The question is at which biaxial strain in the (001) plane the minimum direct gap of Zn2Al3GaO8 (Cm) reaches 2.210 eV, within 0.006 eV. I answered it with PBE calculations in VASP 6.6.1. We can run the calculations at -1.5, -0.75, 0, +0.75 and +1.5 % and at no other setting.

I started at 0 %, which gives 2.197 eV.

The value is below the target. With a single point the direction is unknown, so I tried -1.5 % next, which gives 2.254 eV.

The target is bracketed by -1.5 % and 0 %. A run at -0.75 %, in between, gives 2.226 eV.

Settings -0.75 % and 0 % are neighbours, and their results enclose 2.210 eV. Neither is close enough. The nearest result is 2.197 eV, from 0 %. Drawing a straight line between the two, the target would be reached near -0.34 %.